We searched for the strain along [0001] under uniaxial stress that brings the volume per atom of BaTiB2O6 (R-3) to 12.60 Å³ within 0.01 Å³, calculating each setting with SevenNet-0 in SevenNet. Calculations are available only at 0, +1, +2 and +3 %, so the answer is limited to these settings.

We started at 0 %, which gives 12.47 Å³. So far the result is too low. Because stretching a crystal usually gives it more volume, the search continued with +2 % and obtained 12.62 Å³.

With the target between the values at 0 % and +2 %, we tried +1 %, between the two, which yields 12.55 Å³. The search ends without a match. The settings +1 % and +2 % are neighbours, and the target of 12.60 Å³ falls between their results, yet both miss the tolerance. The closest result, 12.62 Å³, comes from +2 %. Interpolating linearly between the two suggests about +1.7 %.